I wanted to find the pressure at which TiTaVGe3 (Imm2) has a density of 8.60 g/cm³ (tolerance 0.05 g/cm³), so I ran CP2K with optB88-vdW at several settings. Runs are possible only at 0, 5, 10 and 15 GPa.

The first calculation was at 0 GPa. It came out at 7.92 g/cm³.

The last result was too low, and since pressure raises the density, 5 GPa was the sensible next setting. That run gave 8.22 g/cm³.

Following a straight line through the last two results, I expected the target near 11.3 GPa. So I tried 10 GPa, the nearest setting, and got 8.49 g/cm³.

Still not far enough, so I pushed on to 15 GPa, which gave 8.73 g/cm³.

I ended without a setting that works. 10 GPa and 15 GPa are adjacent settings whose results bracket 8.60 g/cm³, yet both miss the tolerance. 10 GPa comes closest at 8.49 g/cm³, and interpolating linearly puts the target near 12.3 GPa.